AlP (zinc blende): setting the mean nearest-neighbour distance by adjusting the share of P replaced by As

The question was at which share of P replaced by As the mean nearest-neighbour distance of AlP (zinc blende) reaches 2.45 Å, to within 0.01 Å. I've tried to answer it with r2SCAN calculations in VASP. The calculations can only be run at 0, 25, 50, 75 and 100 %.

At 0 %, the starting point, the result was 2.37 Å. The first run used a setting at one end of the range, and its result was too low. That leaves only the settings on one side, so I tried 50 % next, which gave 2.40 Å. Still short of the target, though heading the right way, so I pushed on to 100 % and got 2.46 Å. That falls within the tolerance, so no further runs were needed. Interpolating between the runs, exactly 2.45 Å would be reached at about 91.7 %.